This search looks for a crystal among 8 crystals of space group Cmm2 whose longitudinal speed of sound comes to 4.78 km/s, to within 0.20 km/s. Each is calculated in turn with PBEsol in GPAW.

Known mean atomic mass for each candidate:

| candidate | mean atomic mass (u) |
|---|---|
| Ti2GeSnO8 | 35 |
| MgZn3Se2S2 | 55 |
| TaCu3As2I2 | 97 |
| Zr2GeSnO8 | 42 |
| Al3GaSb2As2 | 68 |
| Hf2GeSnO8 | 56 |
| Zn3PbSe2S2 | 78 |
| HfGe2SnO8 | 48 |

For crystals of space group Cmm2, a higher mean atomic mass has mostly gone with a lower longitudinal speed of sound in earlier results. That trend steers the selection.

First candidate: Ti2GeSnO8. Longitudinal speed of sound: 8.21 km/s. This is too high, so a crystal with a higher mean atomic mass comes next: Al3GaSb2As2, whose mean atomic mass is 68 u. It gives 4.95 km/s. That matches the target of 4.78 km/s, so this crystal is the answer. Search closed after two runs.